This section looks for the biaxial strain in the (001) plane that brings the mean nearest-neighbour distance of Li2W2O7 (P-1) to 1.8341 Å within 0.0008 Å. Each run is an r2SCAN calculation in VASP 6.6.1. Calculations are limited to this set: -2, -1, 0, +1 and +2 %.

The first setting is -2 %, which gives 1.8275 Å.

It helps to remember that stretching a crystal usually moves its atoms apart. Our value is too low, so 0 % is the next setting on the right side, and it gives 1.8325 Å.

From the last two runs, a linear estimate puts the target at roughly +0.6 %. We run at +1 %, as close as we can get, and obtain 1.8363 Å.

Between 0 % and +1 % there is no further setting to try, and neither of them lands within the tolerance of the target. Of the two, 0 % comes closest with 1.8325 Å. If we draw a straight line between the results, 1.8341 Å is reached at about +0.4 %.